## Which of the crystals that contain nickel has the wanted maximum zone-centre phonon frequency without LO shift

Among 12 crystals that contain nickel, we look for one with a maximum zone-centre phonon frequency without LO shift of 179.13 cm⁻¹, to within 6.00 cm⁻¹. Each candidate is calculated in turn with MACE-MPA-0, using MACE. We already know the mean atomic mass of all candidates, as follows.

```
candidate     structure  mean atomic mass (u)
Ni3Ag2Sn2          C2/m                  89.9
Al2CoNi            Cmcm                  42.9
Fe4Ni3             C2/m                  57.1
Ti3NiSi8          Pm-3m                  35.6
NiCu2Ru          I4/mmm                  71.7
InNi2AgSb          P3m1                  92.4
NiReP      half-Heusler                  92.0
MnFeCoNi5          Pmm2                  57.9
Mn2Ni3Cu3         P-4m2                  59.6
InNi2Cu           F-43m                  73.9
Ni2AgSn           F-43m                  86.0
CoNiCu             I4mm                  60.4
```

For crystals that contain nickel, earlier results suggest that where the mean atomic mass is higher, the maximum zone-centre phonon frequency without LO shift is mostly lower. That points us toward the next candidate.

We start with Fe4Ni3, which gives 272.96 cm⁻¹. The result exceeds the target. Next comes Ni2AgSn, with a higher mean atomic mass of 86.0 u, and it gives 178.47 cm⁻¹. So this is the crystal in question, and no further candidates need to be checked.